**Crystals of space group Amm2 that contain silicon: crystal with a given longitudinal speed of sound**

Target: a longitudinal speed of sound of 5.003 km/s within 0.100 km/s. Candidates: 14 crystals of space group Amm2 that contain silicon. Calculations: PET-OMat-S, UPET, one at a time.

Each candidate, with its mean atomic mass, which is already known:

| candidate | mean atomic mass (u) |
|---|---|
| Ti3VSi8 | 35 |
| TaWSi3Ge | 87 |
| Co3Pd2RuSi3 | 64 |
| NbWSi4 | 65 |
| MnWSi2 | 74 |
| Al8SiCS2N4 | 24 |
| ZrTiNiSi3 | 47 |
| WMoSi2Ge2 | 80 |
| Pd5PtSi2Ge | 95 |
| TiWSi4 | 57 |
| PdPt5SiGe2 | 139 |
| Si5Ge3 | 45 |
| NiPd3Pt2Si3 | 95 |
| NiPtIr2Si4 | 94 |

In earlier results for crystals of space group Amm2 that contain silicon, the longitudinal speed of sound is mostly lower where the mean atomic mass is higher. This is used to select among the candidates.

For Ti3VSi8, the first candidate, the longitudinal speed of sound is 7.897 km/s. Too high. Next candidate, higher in mean atomic mass: Pd5PtSi2Ge (95 u), with 4.565 km/s. The linear estimate for the mean atomic mass is about 87 u, and of the remaining candidates TaWSi3Ge comes nearest, with 87 u. It gives 6.107 km/s. Linear estimate from the last two results: mean atomic mass about 93 u. Closest remaining candidate: NiPtIr2Si4, at 94 u. Result: 5.054 km/s. This crystal is the one sought, and the search ends.